Here we search among 11 films that contain lead for a crystal with an electron affinity of 3.23 eV, give or take 0.05 eV. Each candidate is calculated separately with HSEsol in VASP 6.6.1. Before these calculations, the crystal structures had already been relaxed with a different method, PBEsol. We can draw on earlier calculations here, since they give the band gap of every candidate. The table that follows summarizes them.

```
candidate,crystal structure,film,band gap (eV)
Pb2TeS(11-20),R-3m,4.4 Å,2.1
PbSe(110),rock salt,4.3 Å,2.1
Ca6Pb4S5F10(11-20),–,"10 Å, Pb at the surface",3.1
PbS(001),rock salt,5.9 Å,2.2
Cd3Ge5Pb2N10(11-20),–,"8 Å, Pb at the surface",1.4
Pb3SeS2(010),Immm,12.0 Å,1.5
Pb5Te4Se(11-20),R-3m,9.0 Å,1.3
PbTe(001),rock salt,6.4 Å,1.6
Pb3Te2Se(10-10),P-3m1,15.5 Å,0.9
Pb2SeS(100),Pmn2_1,6.4 Å,0.9
Si3PbC4(11-20),P3m1,8.1 Å,0.8
```

Earlier results for films that contain lead show that those with a larger band gap mostly have a smaller electron affinity, and we can use this to guide our choice. We begin with PbS(001), whose electron affinity comes out as 2.65 eV. To bring the value up toward the target, we pick a crystal with a smaller band gap, namely Pb3SeS2(010) with 1.5 eV. It yields 3.30 eV. From a linear estimate based on the last two results, the target lies at a band gap of about 1.6 eV. Among those left, PbTe(001) is nearest (1.6 eV) and gives 3.20 eV. This crystal therefore meets the target of 3.23 eV within the tolerance, and the search stops after three runs.